### InN (rock salt): Debye temperature as controlled by share of In replaced by Zr

Target: a Debye temperature of 549.9 K ± 6.0 K for InN (rock salt). The setting varied is share of In replaced by Zr, and each run is a PET-MAD-S 1.6 calculation in UPET 0.3.1. The available settings are limited to 0, 25, 50, 75 and 100 %.

At 75 %, the starting point, the result is 563.9 K. Too high so far. To establish the direction, a second point is taken at 100 %, which yields 615.7 K. That moved away from the target. Going the other way, to 25 %, yields 518.4 K. A straight line through the last two runs reaches the target at about 49 %. The nearest available setting is 50 %, which gives 548.2 K. This is within the tolerance of the target, so the search ends here.